### LiAuIr (Imma): finding the strain along [100] under uniaxial stress that gives a wanted volume per atom

The aim here is to find the strain along [100] under uniaxial stress at which LiAuIr (Imma) has a volume per atom of 17.02 Å³, to within 0.01 Å³. The runs were done with PBEsol in VASP 6.6.1. Calculations are available only at the following settings: -3.6, -2.4, -1.2 and 0 %.

The first run, at -3.6 %, gives 16.94 Å³.

The value so far is too low. Since stretching a crystal usually gives it more volume, the next setting to try is -2.4 %, which gives 17.02 Å³. That is close enough to the target of 17.02 Å³, and the search ends.